Finding the pressure that gives KHf2BiO6 (Amm2) a target lattice parameter a

Calculations with r2SCAN in VASP are used to find out at which pressure the lattice parameter a of KHf2BiO6 (Amm2) equals 8.17 Å, to within 0.01 Å. No run can be made at settings other than 0, 5, 10 and 15 GPa.

Starting at 0 GPa, the calculation returns 8.23 Å.
A result that is too high can be corrected with a known relation, namely that pressure usually shortens the lattice parameters. Following it, the search continues at 5 GPa, which gives 8.17 Å.
The search is complete after two runs, because this value is within the tolerance.